Problem: for ZrTiSi4 (F222), which biaxial strain in the (010) plane brings the density to 4.599 g/cm³ within 0.010 g/cm³? Each trial is an r2SCAN calculation in VASP. Only the settings -1.6, -0.8, 0, +0.8 and +1.6 % can be used for runs.

Run 1, at +1.6 %, gives 4.403 g/cm³. So far the result is too low, and stretching a crystal usually lowers its density. This points to 0 %, which gives 4.530 g/cm³. A straight line through the last two runs reaches the target at about -0.87 %. The nearest available setting is -0.8 %, which gives 4.593 g/cm³. The result meets the target 4.599 g/cm³ within the tolerance, so no further run is needed.